**Finding the biaxial strain in the (001) plane at which MnBr2 (R-3m) reaches a given density**

The question is this. At which biaxial strain in the (001) plane does the density of MnBr2 (R-3m) reach 4.48 g/cm³, within 0.01 g/cm³? Calculations with rVV10 in the unnamed code will answer it. Calculations are available only at the following settings: -0.8, 0, +0.8 and +1.6 %.

The first setting is 0 %. It gives 4.43 g/cm³. So far the result is too low. It is known that stretching a crystal usually lowers its density. The search therefore moves to -0.8 %. The value there is 4.48 g/cm³. That value falls within the tolerance, and the search stops here.